### Finding the biaxial strain in the (0001) plane that gives GaIn2SbAs2 (P-3m1) a chosen density

The aim is to find the biaxial strain in the (0001) plane that brings the density of GaIn2SbAs2 (P-3m1) to 6.698 g/cm³, to within 0.006 g/cm³. Calculations use PBE in VASP. Any run has to use one of -2.4, -1.6, -0.8 and 0 %.

A first run at 0 % returns 6.570 g/cm³. So far the result is too low. Given that stretching a crystal usually lowers its density, -0.8 % is the natural next step, and it gives 6.614 g/cm³. Next, a linear estimate: about -2.33 %. The nearest available setting is -2.4 %, and it gives 6.696 g/cm³. That is close enough to the target of 6.698 g/cm³, and the search stops here.